Which of the crystals that contain barium has the wanted Debye temperature

The target is a Debye temperature of 534.3 K, within 10.0 K, and the candidates are 10 crystals that contain barium. Calculations with r2SCAN in VASP are run for one of them at a time.

From earlier calculations we already know the mean nearest-neighbour distance of every candidate. They are collected here.

\begin{tabular}{lr}
\hline
candidate & mean nearest-neighbour distance (Å) \\
\hline
BaTe (rock salt) & 3.54 \\
BaSrPb4 (P2/m) & 3.20 \\
Ba2TiSnO6 (P4mm) & 2.15 \\
Ba6GeSnO2 (Fm-3m) & 2.94 \\
BaCaHf2O6 (Pmm2) & 2.17 \\
BaCrO3 (cubic perovskite) & 2.12 \\
Ba2MnTeO6 (Fm-3m) & 2.16 \\
Ba2NiWO6 (Fm-3m) & 2.14 \\
BaHg (CsCl type) & 3.60 \\
BaPbO3 (cubic perovskite) & 2.34 \\
\hline
\end{tabular}

For crystals that contain barium, earlier results suggest that where the mean nearest-neighbour distance is larger, the Debye temperature is mostly lower. That points us toward the next candidate.

We start with BaTe, which gives 178.3 K.

The result falls short of the target. Next comes Ba2TiSnO6, with a smaller mean nearest-neighbour distance of 2.15 Å, and it gives 536.0 K.

With this crystal the target of 534.3 K is met, and the search ends after two runs.